At what biaxial strain in the (0001) plane does the density of GeSb4Te7 (P-3m1) come to 6.445 g/cm³ (within 0.010 g/cm³)? To find out, we ran rev-vdW-DF2 calculations in VASP 6.6.1. Only a fixed set of settings is available for runs, namely -1.5, 0, +1.5 and +3 %.

Starting at 0 %, we get 6.358 g/cm³.

The value so far is too low. Since stretching a crystal usually lowers its density, the next setting to try is -1.5 %, and it gives 6.450 g/cm³. This is close enough to 6.445 g/cm³: -1.5 % gives 6.450 g/cm³. That makes two runs altogether.